# A target maximum atomic spin moment among crystals of space group P6_3/mmc

We look for a crystal among 10 crystals of space group P6_3/mmc whose maximum atomic spin moment is 1.30 μB, to within 0.10 μB. Each candidate is calculated in turn, using LDA in FLEUR. The crystal structures were relaxed beforehand with PBE.

For each candidate, the density of states near the Fermi level is already available from earlier calculations. These values are collected in the following table.

| candidate | DOS within 0.2 eV of the Fermi level (states/eV per atom) |
|---|---|
| MnPtGe | 0.703 |
| Fe3Sn | 0.748 |
| MnInPt | 0.654 |
| Co | 0.981 |
| CsCuCl3 | 1.294 |
| CsCoCl3 | 0.916 |
| Mn3Sn | 1.281 |
| MnGaPt | 0.663 |
| GaRu3 | 1.487 |
| TiCuBi | 1.245 |

Earlier results indicate a rule for crystals of space group P6_3/mmc. Those with a higher density of states near the Fermi level mostly show a smaller maximum atomic spin moment. The search relies on this rule.

First, CsCoCl3 is calculated. The result is 2.45 μB.

This is too high. A crystal with a higher density of states near the Fermi level is next: TiCuBi, with 1.245 states/eV per atom. It gives 0.37 μB.

This is too low. A crystal with a lower density of states near the Fermi level is next: Co, with 0.981 states/eV per atom. It gives 1.64 μB.

The search does not find the wanted crystal. Its density of states near the Fermi level is expected between 0.981 states/eV per atom and 1.245 states/eV per atom, according to the results and the guiding rule. No untried candidate has a density of states near the Fermi level in that interval. The best result so far belongs to Co, with 1.64 μB. This conclusion rests on three runs in total.